Target: band gap of 9.3 eV, tolerance 0.3 eV. Candidates: 14 crystals that contain fluorine. Method: WC. Program: Quantum ESPRESSO. Calculations are made one candidate at a time. Structures used in these calculations had been relaxed with r2SCAN.

Candidates and their known mean atomic mass:

```
candidate,structure,mean atomic mass (u)
AgHF2,R-3m,36.7
AgF,rock salt,63.4
Li3AgF4,Pm-3m,25.6
Tl3SeO4F,I4/mcm,86.1
CsRbAg2F6,P4/mmm,54.8
CsKAg2F6,I422,50.2
KAgF3,cubic perovskite,40.8
LiAsF6,R-3,24.5
LiF,rock salt,13.0
K3SeO4F,I4/mcm,31.0
MgZnCo2F10,C2,28.4
K2CaMgF6,Fm-3m,25.7
MgZnFe2F10,C2,28.0
LaTeF,P6_3mc,95.2
```

Earlier results for crystals that contain fluorine show that those with a higher mean atomic mass mostly have a smaller band gap. This guides the choice of candidates.

For CsKAg2F6, the first crystal calculated, the band gap comes out as 0.0 eV. Below target. Selecting a lower mean atomic mass: LiF, mean atomic mass 13.0 u, result 9.2 eV. This crystal meets the criterion, which concludes the search.